For 8 ruthenium vacancies, the task is to find one whose defect formation energy equals 3.7 eV within 0.1 eV, by calculating the defect formation energy of single candidates in GPAW with PBEsol.

The maximum shift of a host atom of each candidate is known from earlier calculations and is listed below.

| candidate | crystal structure | defect | max. shift of a host atom (Å) |
|---|---|---|---|
| Fe7Ru | Im-3m | Ru vacancy, cell of 31 atoms | 0.1 |
| RuO2 | P4_2/mnm | Ru vacancy, cell of 23 atoms | 0.2 |
| TiRu | CsCl type | Ru vacancy, cell of 31 atoms | 0.1 |
| NiRuGe4 | R-3m | Ru vacancy, cell of 23 atoms | 0.1 |
| RuS2 | Pa-3 | Ru vacancy, cell of 23 atoms | 0.0 |
| FeRu2Sn | Heusler | Ru vacancy, cell of 31 atoms | 0.2 |
| Al2Ru | I4/mmm | Ru vacancy, −0.5% biaxial strain in the (001) plane, cell of 26 atoms | 0.1 |
| Ru4Si3Ge | R3 | Ru vacancy (next to 1 Ge, 6 Ru and 6 Si), cell of 31 atoms | 0.2 |

The choice of candidates is guided by earlier results for ruthenium vacancies, in which a larger maximum shift of a host atom mostly goes with a lower defect formation energy.

A first calculation for the Ru vacancy in NiRuGe4 gave a defect formation energy of 0.9 eV. As the last result is too low, the Ru vacancy in RuS2, with a smaller maximum shift of a host atom (0.0 Å), was calculated next and gave 3.7 eV. This crystal reproduces 3.7 eV within the tolerance and is therefore the one that was looked for.